To find the biaxial strain in the (0001) plane for which the band gap of SiSe2 (P3_121) is 1.46 eV (within 0.01 eV), I ran a series of PBEsol calculations in GPAW 26.7.0 with local orbitals. Only -1, -0.5, 0, +0.5 and +1 % can be used as settings.

At 0 %, the first calculation yields 1.40 eV. The result falls short of the target, but from one run I cannot tell whether to increase or decrease the setting. A second run at -1 % gives 1.34 eV.

A straight line through the last two runs reaches the target at about +1.00 %. The nearest available setting is +1 %, which gives 1.47 eV. That is close enough to the target of 1.46 eV, and no further runs were needed.

All runs discussed above are listed in the table that follows, from first to last.

| strain (%) | band gap (eV) |
|---|---|
| 0 | 1.40 |
| -1 | 1.34 |
| 1 | 1.47 |